## Dependence of the band gap of SnC (wurtzite) on thickness of a hydrogen-capped film with (10-10) faces

Calculations with PBEsol in VASP 6.6.1 serve to find the thickness of a hydrogen-capped film with (10-10) faces that brings the band gap of SnC (wurtzite) to 1.51 eV, to within 0.04 eV. Calculations are available only at 6.1, 9.2, 12.3 and 15.4 Å, so the answer must be chosen from these settings.

At 12.3 Å, the starting point, the result is 1.64 eV.

The value is above the target. As a single point gives no direction, the next run is at 6.1 Å, which yields 2.29 eV.

The last step went the wrong way, so the next run is on the other side, at 15.4 Å. It gives 1.49 eV.

The target of 1.51 eV is thereby reached within the tolerance, after three runs in total.